We want a band gap of 2.801 eV for Mg2ZnO3 (Immm), within 0.020 eV. The setting to change is the biaxial strain in the (001) plane. All runs are PBEsol calculations in VASP 6.6.1. Only a fixed set of settings can be used. These are 0, +1.5, +3 and +4.5 %.

Our first calculation is at +3 %. It yields 2.557 eV.

The result is too low, and one run cannot tell us which way to move. At 0 % we get 2.791 eV.

This meets the target. The search is over after two runs.